Among 9 crystals of two elements, one with a band gap of 2.88 eV, within 0.10 eV, is sought. Candidates are calculated one at a time with PBE+D3 in PySCF. All calculations use structures relaxed earlier with r2SCAN.

The table gives the mean atomic mass, already known, for every candidate.

```
candidate,structure,mean atomic mass (u)
AlP,wurtzite,28.98
SrS,rock salt,59.84
InP,zinc blende,72.90
NaF,rock salt,20.99
Ag2S,Cmcm,82.60
AlP,zinc blende,28.98
BP,zinc blende,20.89
GaP,zinc blende,50.35
MgO,rock salt,20.15
```

Among crystals of two elements, those with a higher mean atomic mass have mostly had a smaller band gap in earlier results, and the choice of candidates follows this.

Starting with Ag2S gives 1.25 eV. To bring the value up, SrS with a lower mean atomic mass (59.84 u) is calculated next: 2.85 eV. The value falls inside the tolerance, so the search stops with this crystal.